We sought which of 12 crystals that contain palladium has a maximum atomic spin moment of 2.727 μB, within 0.100 μB, calculating the maximum atomic spin moment one candidate at a time with AM05 in VASP. Structural relaxation preceded these calculations and was done with PBE.

Table entries below give the density of states near the Fermi level of each candidate as known from earlier calculations.

| candidate | DOS within 0.2 eV of the Fermi level (states/eV per atom) |
|---|---|
| NiPd (C2/m) | 1.650 |
| MnPd (R-3m) | 0.735 |
| NiPdRu (Fmm2) | 1.746 |
| Fe2CoPd (P4/mmm) | 0.754 |
| CoPd (C2/m) | 1.226 |
| Ni3Pd (P4/mmm) | 1.817 |
| PdRuGe (P4/nmm) | 1.280 |
| CoPd (R-3m) | 1.182 |
| FePd (R-3m) | 0.936 |
| Fe3Pd (Cu3Au type) | 1.151 |
| Fe2Co2NiPd (P4/mmm) | 0.984 |
| Mn2ZnPd (P4/mmm) | 0.655 |

In earlier results for crystals that contain palladium, crystals with a higher density of states near the Fermi level mostly had a smaller maximum atomic spin moment, which guides the selection here.

1. A first calculation for PdRuGe gives 0.286 μB.
2. With the result below the target, we turned to Mn2ZnPd, whose density of states near the Fermi level of 0.655 states/eV per atom is lower, and found 3.599 μB.
3. On a linear estimate, the target should be met at a density of states near the Fermi level near 0.820 states/eV per atom. Fe2CoPd, with a density of states near the Fermi level of 0.754 states/eV per atom, is the nearest of the remaining crystals and gives 2.862 μB.
4. Being too high, this led us to a candidate with a higher density of states near the Fermi level, namely FePd (0.936 states/eV per atom), for which the calculation gives 2.897 μB.
5. For FePd, the result moved away from the target rather than toward it, indicating that more than the density of states near the Fermi level is at play. With the result above the target, we turned to Fe2Co2NiPd, whose density of states near the Fermi level of 0.984 states/eV per atom is higher, and found 2.735 μB.

With this result, the search has found the crystal it was looking for, after five runs.